To see at which pressure SiC (wurtzite) attains a c-axis phonon-limited electron mobility at 300 K of 2004.2 cm²/(V s), within 20.0 cm²/(V s), we run a sequence of calculations with PBEsol in Quantum ESPRESSO. The mobility also draws on other calculations: HSE06 bands from VASP, and GGA electron–phonon couplings from Quantum ESPRESSO. It is worth stating the constraint explicitly: the only settings available for runs are 0, 5, 10 and 20 GPa.

We begin at 5 GPa and obtain 2095.8 cm²/(V s). The result lies above the target, and one run alone does not tell us the direction. At 10 GPa we get 2001.2 cm²/(V s). That meets the tolerance, and we can stop after two runs.